Adjusting the biaxial strain in the (0001) plane until TiMn2 (P6_3/mmc) has the required in-plane stress

The question is which biaxial strain in the (0001) plane gives TiMn2 (P6_3/mmc) an in-plane stress of −6.2 GPa, to within 0.8 GPa. I answered it with PBE calculations in GPAW. Runs are only available at -2, -1, +1 and +2 %.

At +2 % the result is 6.7 GPa. More stretching needs more tensile stress. With the current value too high, that points to +1 %, and the run there gives 3.5 GPa.

Drawing a straight line through the last two results gives about −2.0 %. At −2 %, the closest setting, the result is −7.6 GPa. The target lies between the results at −2 % and +1 %, so next is −1 %: −3.7 GPa. No setting reaches −6.2 GPa within the tolerance. −2 % and −1 % are neighbours and bracket it, but both miss. The closest is −2 % with −7.6 GPa, and a straight line between the two results crosses −6.2 GPa at about −1.6 %.